Searching over the strain along [100] under uniaxial stress for a wanted mean nearest-neighbour distance of Zr2SiGeO8 (I-4)

Which strain along [100] under uniaxial stress gives Zr2SiGeO8 (I-4) a mean nearest-neighbour distance of 1.774 Å? A result within 0.001 Å counts as a hit. Runs are made with LDA in VASP. Settings in between cannot be run. The allowed settings are -3, -2, -1 and 0 %.

At 0 %, the first run gives 1.780 Å. The last result was too high. The next step follows from the fact that stretching a crystal usually moves its atoms apart. We therefore try -1 %. The run gives 1.777 Å.

A straight line through the last two runs reaches the target at about -2.0 %. The nearest available setting is -2 %. It gives 1.774 Å. The target of 1.774 Å is met at -2 %, with 1.774 Å. In total we made three runs.